Goal: the biaxial strain in the (001) plane at which Ti2NbVSi4 (Pmmm) has a volume per atom of 14.787 Å³, within 0.040 Å³. Calculations with PBE in VASP 6.6.1. The settings are limited to -3, -1.5, 0, +1.5 and +3 %.

First run at 0 %: 14.548 Å³. Because stretching a crystal usually gives it more volume and the current value is too low, +1.5 % is tried next. It gives 14.767 Å³. This lies within tolerance. No further runs are needed.